For LaGaO3 (Imma), the biaxial strain in the (010) plane is sought at which the volume per atom comes to 11.639 Å³, with a tolerance of 0.020 Å³. Each run uses PBEsol as implemented in the unnamed plane-wave code. The available runs are restricted to the settings -0.75, 0, +0.75 and +1.5 %.

The first run, at +0.75 %, gives 11.786 Å³. As the current value is too high and stretching a crystal usually gives it more volume, the search moves to −0.75 %. The result there is 11.601 Å³.

Because the target falls between the results for −0.75 % and +0.75 %, the calculation is repeated at 0 %, between them, giving 11.691 Å³. No setting meets the tolerance. The target of 11.639 Å³ lies between the results for the neighbouring settings −0.75 % and 0 %, but neither is close enough. The nearer of the two is −0.75 %, with 11.601 Å³. Linear interpolation between the two results reaches the target at about −0.43 %.